# Search among crystals of space group Imm2 for a given minimum optical phonon frequency

Of 12 crystals of space group Imm2, one is sought whose minimum optical phonon frequency comes to 57.4 cm⁻¹, within 3.0 cm⁻¹. Each candidate is calculated in turn with PET-OMat-S in UPET 0.3.1.

Each candidate's bulk modulus, as found in earlier calculations, appears in the table below.

```
candidate     bulk modulus (GPa)
AlGaInP3                      72
Eu2MnCrBi4                    33
AlIn4P5                       63
Al2GaIn2P5                    71
B3SbAsP                      122
CoNiPtSi6                    163
Si5GeC4                      163
Ta2NbMnO8                    189
TaSi2Ge2C                    104
SiGe8C                        70
AlCuPt                       164
Al2In3Sb3As2                  46
```

Among crystals of space group Imm2, a higher bulk modulus has mostly gone with a higher minimum optical phonon frequency in earlier results, and the search uses this as a guide.

The search starts with SiGe8C, which gives 62.1 cm⁻¹. This is too high, so the next candidate has a lower bulk modulus: AlIn4P5, at 63 GPa. It gives 56.5 cm⁻¹. This is the crystal that was looked for, and the search stops here.